# Searching among indium-doped crystals for a target substitution energy

The search covers 12 indium-doped crystals, of which one with a substitution energy of 1.51 eV, to within 0.10 eV, is required. Each candidate is calculated individually with PBE in VASP.

For each candidate, the distance to the site's neighbours has been determined in earlier calculations. These values are collected below.

| candidate | crystal structure | defect | mean distance to neighbours (Å) |
|---|---|---|---|
| Ga2SbAs | P-4m2 | In-doped, cell of 32 atoms | 2.74 |
| HfTiSi2C4 | P3m1 | In-doped, cell of 32 atoms | 2.23 |
| Si2GeO6 | C2 | In-doped, cell of 36 atoms | 2.03 |
| Zn2Cd3HgS6 | Cm | In-doped, cell of 36 atoms | 2.52 |
| Ge2SnTeSe2 | P3m1 | In-doped, cell of 24 atoms | 2.94 |
| AlNi | CsCl type | In-doped, cell of 32 atoms | 2.61 |
| Hf2Al3Cu | R-3m | In-doped, cell of 24 atoms | 2.70 |
| AlGa3Sb4 | Pm | In-doped, cell of 32 atoms | 2.83 |
| Sc2GeTe4 | I-4m2 | In-doped, cell of 35 atoms | 3.07 |
| PbTiO3 | P4mm | In-doped, cell of 30 atoms | 2.31 |
| HfGeO4 | Cmmm | In-doped, cell of 24 atoms | 2.18 |
| AlGa3AsP3 | Amm2 | In-doped, cell of 32 atoms | 2.56 |

For indium-doped crystals, earlier results suggest that a larger distance to the site's neighbours usually accompanies a lower substitution energy, and the candidates are chosen with this in mind.

The first calculation, for In-doped Si2GeO6, gives a substitution energy of 6.96 eV.

Since the value exceeds the target, the next candidate should have a larger distance to the site's neighbours. The choice falls on In-doped Ge2SnTeSe2 (2.94 Å), which gives 0.10 eV.

The last two results, joined by a straight line, point to a distance to the site's neighbours of about 2.75 Å. This is best matched among the remaining candidates by In-doped Ga2SbAs (2.74 Å), for which the value is 0.23 eV.

To raise the result, the search moves to a smaller distance to the site's neighbours, selecting In-doped Zn2Cd3HgS6 (2.52 Å). The value obtained is 0.73 eV.

A straight line through the preceding two results meets the target at a distance to the site's neighbours of approximately 2.18 Å. The candidate closest to this is In-doped HfGeO4, with 2.18 Å, and it yields 1.47 eV.

This crystal thus satisfies the criterion, and the search ends here.